# How share of Te replaced by Se controls the mean nearest-neighbour distance of Bi2Te2S (R-3m)

The task: find the share of Te replaced by Se at which the mean nearest-neighbour distance of Bi2Te2S (R-3m) comes to 2.909 Å, within 0.007 Å. The runs use rev-vdW-DF2 in VASP. We may pick from 0, 25, 50, 75 and 100 %. No other setting can be run.

Run one is at 100 %. It yields 2.893 Å. The first run used the setting at one end of the range. Its result was too low. Only settings on one side remain, so 75 % comes next. It gives 2.910 Å. It meets the tolerance. In total the search took two runs.